# Screening of crystals that contain nitrogen for a target band gap

Calculations with r2SCAN0 in VASP are made, candidate by candidate, to find which of 10 crystals that contain nitrogen reaches a band gap of 3.28 eV within 0.07 eV. Before these calculations, the structures were relaxed with PBE.

The table below lists the known mean atomic mass of each candidate.

| candidate | structure | mean atomic mass (u) |
|---|---|---|
| InAlN2 | P-6m2 | 42.5 |
| Sc4AlInN6 | Cmmm | 33.8 |
| GaIn2N3 | P3m1 | 56.9 |
| TiSiN2O | Cc | 24.0 |
| Sc2GaN3 | P3m1 | 33.6 |
| YScAlInN4 | P2/m | 41.5 |
| Zn2SiSnN4 | Pc | 41.7 |
| ScGaN2 | R-3m | 35.7 |
| Sc3Al2GaN6 | C2/m | 28.5 |
| Sc2AlInN4 | Cmmm | 36.0 |

For crystals that contain nitrogen, earlier results indicate that the band gap is mostly smaller where the mean atomic mass is higher. Candidates are chosen accordingly.

The search starts with Sc2AlInN4, which gives 3.11 eV.

A lower mean atomic mass is sought because the last value is too low. The candidate Sc4AlInN6 (33.8 u) is taken and gives 2.56 eV.

A step away from the target is seen for Sc4AlInN6, against the rule of thumb. The mean atomic mass is thus not all that matters. The search is resumed. As the last value lies below the target, Sc3Al2GaN6, with a lower mean atomic mass of 28.5 u, follows. It yields 3.32 eV.

The target of 3.28 eV is met, so this is the crystal that was looked for.